## Exercise: searching crystals of space group R-3m for a wanted transverse speed of sound

Exercise: which of 10 crystals of space group R-3m has a transverse speed of sound of 3.676 km/s, within 0.200 km/s? The transverse speed of sound is calculated with PBEsol in VASP, one candidate at a time.

The table lists the volume per atom for each candidate. These values come from earlier calculations.

| candidate | volume per atom (Å³) |
|---|---|
| Zr2NbB6 | 9.725 |
| Rb4ZnP2 | 37.133 |
| ZrPbN2 | 14.501 |
| SiC | 10.927 |
| KYSe2 | 28.148 |
| BaSnF6 | 14.973 |
| RbN3 | 23.085 |
| YMg2B6 | 10.393 |
| Y4HfTi3O14 | 11.840 |
| Ca2AuBrO2 | 19.449 |

Earlier results for crystals of space group R-3m show that those with a larger volume per atom mostly have a lower transverse speed of sound. We use this to choose the next candidate. We start with YMg2B6. The result is 6.021 km/s. Too high. We move to a larger volume per atom and choose Ca2AuBrO2 (19.449 Å³). This gives 2.024 km/s. A linear estimate from the last two results gives a volume per atom of about 15.706 Å³. Among the crystals left, BaSnF6 is nearest, at 14.973 Å³. There we get 2.098 km/s. The value is below the target. The next candidate should have a smaller volume per atom. We take Y4HfTi3O14, whose volume per atom is 11.840 Å³. The result is 4.253 km/s. This is too high. So we pick a crystal with a larger volume per atom: ZrPbN2, with 14.501 Å³. It gives 3.237 km/s. Summary of the search. Lower bound on the volume per atom: 11.840 Å³. Upper bound: 14.501 Å³. Both bounds follow from the results so far and the search rule. Untried candidates in this range: none. Closest result: ZrPbN2, with 3.237 km/s.